Searching among crystals that contain tantalum for a set value of formation energy

Among 8 crystals that contain tantalum, which one has a formation energy of -0.4067 eV/atom? The tolerance is 0.1000 eV/atom. Candidates are calculated one after another with r2SCAN in the unnamed plane-wave code.

The mean nearest-neighbour distance of each candidate is known from earlier calculations. The values are listed below.

<table>
<tr><th>candidate</th><th>mean nearest-neighbour distance (Å)</th></tr>
<tr><td>Ta6CN2 (P-31m)</td><td>2.1594</td></tr>
<tr><td>TiTaNb5Ru7 (Amm2)</td><td>2.6467</td></tr>
<tr><td>Y2TaNbO8 (C2)</td><td>1.9562</td></tr>
<tr><td>ZrTa2C3 (P2/m)</td><td>2.2499</td></tr>
<tr><td>Ta4Cr3RuN4 (I4mm)</td><td>2.1010</td></tr>
<tr><td>TaSiSb (P4/nmm)</td><td>2.7004</td></tr>
<tr><td>TiTa3C4 (P4/mmm)</td><td>2.1826</td></tr>
<tr><td>NaSr2Ta3O10 (P4/mmm)</td><td>2.0753</td></tr>
</table>

Earlier results indicate a rule for crystals that contain tantalum. Those with a larger mean nearest-neighbour distance mostly show a higher formation energy. The search relies on this rule. The first candidate is NaSr2Ta3O10. Its formation energy comes out as -3.1120 eV/atom. This is too low. A crystal with a larger mean nearest-neighbour distance is next: TaSiSb, with 2.7004 Å. It gives -0.3160 eV/atom. This crystal fulfils the target of -0.4067 eV/atom. The search is complete.